For HfMoCN (P3m1), the biaxial strain in the (0001) plane is sought at which the mean nearest-neighbour distance comes to 2.180 Å, within 0.002 Å. Each run is a calculation with PET-OMat-S in UPET 0.3.1. The set of settings at which calculations were possible is limited to -1.5, 0, +1.5 and +3 %.

At 0 %, the initial run yields 2.195 Å. Given that the present result is too high, and given that stretching a crystal usually moves its atoms apart, the appropriate next setting is -1.5 %. It gives 2.181 Å. Since this agrees with the target of 2.180 Å to within the tolerance, the search concludes after two runs.